### Searching crystals of three elements for a target longitudinal speed of sound

The target is a longitudinal speed of sound of 3.699 km/s, with a tolerance of 0.100 km/s. There are 11 crystals of three elements to choose from. Each longitudinal speed of sound comes from a SevenNet-l3i5 calculation in SevenNet 0.13.0. For reference, the table gives the mean nearest-neighbour distance of all candidates. The numbers are from earlier calculations.

\begin{tabular}{lrr}
\hline
candidate & structure & mean nearest-neighbour distance (Å) \\
\hline
Li2VSe2 & P-4m2 & 2.5505 \\
LuNbO4 & P2\_1 & 2.0387 \\
B2SbN3 & Cmc2\_1 & 1.6396 \\
Pd3Bi2Te2 & R-3m & 2.7883 \\
Fe2TeS3 & Pm & 2.2769 \\
Cu8Sb3As & P4mm & 2.5817 \\
KPbCl3 & cubic perovskite & 3.0842 \\
CuScO2 & R-3m & 1.9141 \\
KHgCl3 & cubic perovskite & 2.8916 \\
Ge2SeS & R-3m & 2.7643 \\
GaInSb2 & R3m & 2.7505 \\
\hline
\end{tabular}

Candidates are chosen with one trend in mind. In earlier results for crystals of three elements, those with a larger mean nearest-neighbour distance mostly show a lower longitudinal speed of sound. For GaInSb2, the first candidate, the longitudinal speed of sound is 3.106 km/s. This lies below the target. Next is Li2VSe2, whose mean nearest-neighbour distance is smaller, at 2.5505 Å. Its result is 3.684 km/s. This crystal is the one that was searched for.